**A target density of states at the Fermi level among crystals that contain scandium**

Using GPAW at the PBE level, we looked for a crystal among 9 crystals that contain scandium whose density of states at the Fermi level is 0.512 states/eV per atom, within 0.006 states/eV per atom, one calculation at a time. The table gives the volume per atom of each candidate, taken from earlier calculations.

| candidate | structure | volume per atom (Å³) |
|---|---|---|
| ScCd3Ag4 | Im-3m | 19.65 |
| Sc3InN | Pm-3m | 17.79 |
| Sc3GaN | Pm-3m | 16.86 |
| Lu3ScAg4 | Im-3m | 22.11 |
| Sc3TlN | Pm-3m | 17.82 |
| ScZn3Ag4 | Im-3m | 17.32 |
| Sc3AlN | Pm-3m | 17.17 |
| LiMg2Sc3In2 | P-4m2 | 21.87 |
| Mg3ScAg4 | Im-3m | 19.13 |

Among earlier results for crystals that contain scandium, those with a larger volume per atom mostly have a higher density of states at the Fermi level, which guides the choice here.

We began with Lu3ScAg4, which gives 0.595 states/eV per atom. Above the target, hence a smaller volume per atom: ScCd3Ag4, with 19.65 Å³, gives 0.508 states/eV per atom. This is the crystal sought, so the search ends here.